# A screen of crystals that contain boron for a desired minimum direct gap

The question addressed here is which of 11 crystals that contain boron has a minimum direct gap of 1.21 eV, within 0.20 eV. The minimum direct gap is calculated with vdW-DF-C09 in SIESTA for one candidate at a time.

Earlier calculations have already provided the mean nearest-neighbour distance for every candidate, and these values are collected below.

```json
[
  {"candidate": "AlB3PN3", "structure": "Cm", "mean nearest-neighbour distance (Å)": 1.5635},
  {"candidate": "Al3B3P2N4", "structure": "Cm", "mean nearest-neighbour distance (Å)": 1.6637},
  {"candidate": "LaScB2O6", "structure": "R-3", "mean nearest-neighbour distance (Å)": 1.5663},
  {"candidate": "BN", "structure": "NiAs type", "mean nearest-neighbour distance (Å)": 1.7581},
  {"candidate": "InBN2", "structure": "P3m1", "mean nearest-neighbour distance (Å)": 1.7167},
  {"candidate": "ScBN2", "structure": "R3m", "mean nearest-neighbour distance (Å)": 1.7071},
  {"candidate": "GaBP2", "structure": "R3m", "mean nearest-neighbour distance (Å)": 2.0870},
  {"candidate": "GaBAs2", "structure": "R3m", "mean nearest-neighbour distance (Å)": 2.1919},
  {"candidate": "AlBN2", "structure": "P-6m2", "mean nearest-neighbour distance (Å)": 1.6711},
  {"candidate": "BPS4", "structure": "I222", "mean nearest-neighbour distance (Å)": 1.9776},
  {"candidate": "InBSbP", "structure": "R3m", "mean nearest-neighbour distance (Å)": 2.2131}
]
```

For crystals that contain boron, earlier results indicate that a larger mean nearest-neighbour distance mostly comes with a smaller minimum direct gap. This relation is used to direct the search.

1. Starting with BN, the calculation gives a minimum direct gap of 5.10 eV.
2. The result is too high, so a candidate with a larger mean nearest-neighbour distance is needed, and InBSbP, at 2.2131 Å, gives 0.69 eV.
3. A straight line through the last two results puts the target at a mean nearest-neighbour distance of about 2.1594 Å. Among the remaining candidates, GaBAs2 comes nearest, with 2.1919 Å, and it gives 0.44 eV.
4. With GaBAs2, the result moves away from the target rather than towards it, indicating that the mean nearest-neighbour distance is not the whole story. The search continues with the remaining candidates. With the value too low, the next choice is GaBP2, which has a smaller mean nearest-neighbour distance of 2.0870 Å and gives 1.20 eV.

It follows that this is the crystal being looked for, found after four runs.